Which of 8 crystals of space group Cmmm comes to a density of 7.28 g/cm³, give or take 0.10 g/cm³? To find out, MACE-MPA-0 calculations in MACE are run for one candidate at a time. For each candidate, the table gives the mean atomic mass, which is known in advance.

| candidate | mean atomic mass (u) |
|---|---|
| TiCo2Mo | 65 |
| ZrSiGe2O8 | 33 |
| HfTiS4 | 59 |
| YAl3N4 | 28 |
| Sc2Al3BiO9 | 35 |
| MoSi | 62 |
| NaLiBi2O6 | 54 |
| LaCo4Ni | 72 |

Earlier results for crystals of space group Cmmm point to a tendency for the density to be higher when the mean atomic mass is higher, and the search makes use of this. Starting with LaCo4Ni, the calculation gives 8.23 g/cm³. To bring the result down, a crystal with a lower mean atomic mass is needed, and MoSi, with a mean atomic mass of 62 u, gives 7.23 g/cm³. This meets the target of 7.28 g/cm³ within the tolerance, so this crystal is the match, after two runs.